Here I determine, with PET-OMat-S calculations in UPET, the biaxial strain in the (111) plane at which TaCo2 (cubic Laves) has a strain normal to the plane of -0.6 % within 0.1 %. I can give results for -1, -0.5, +0.5 and +1 % only, since these are the settings at which runs are possible.

At -0.5 %, the first result is 0.3 %. So far the result is too high, and a crystal that is stretched in a plane usually gets thinner across it. I therefore tried +1 % next and got -0.6 %. This falls within the tolerance, so I ended the search.